## Finding the biaxial strain in the (100) plane that gives TiPdSi2 (Pmc2_1) a set density

The task is to set the biaxial strain in the (100) plane so that the density of TiPdSi2 (Pmc2_1) is 5.967 g/cm³, give or take 0.004 g/cm³. We use PBEsol calculations in GPAW. Only the following settings are possible for the runs: -1, -0.5, 0, +0.5 and +1 %.

At 0 %, the first run gives 6.013 g/cm³. The value so far is too high. We know that stretching a crystal usually lowers its density. So the next run used +1 %. It gave 5.969 g/cm³. So the target of 5.967 g/cm³ is met within the tolerance. It took two runs.